We ask at which biaxial strain in the (0001) plane the volume per atom of CaZnCdSb2 (P3m1) reaches 28.264 Å³, within 0.070 Å³. PBE calculations in VASP answer this. Calculations are available only at -2, -1, 0, +1 and +2 %.

A first run at +2 % yields 28.660 Å³. The value so far is too high. Since stretching a crystal usually gives it more volume, the next run uses 0 %. It gives 27.989 Å³. The last two runs suggest, by a straight line, about +0.8 %. The closest setting we can use is +1 %. It yields 28.311 Å³. The tolerance is met, and the search ends here.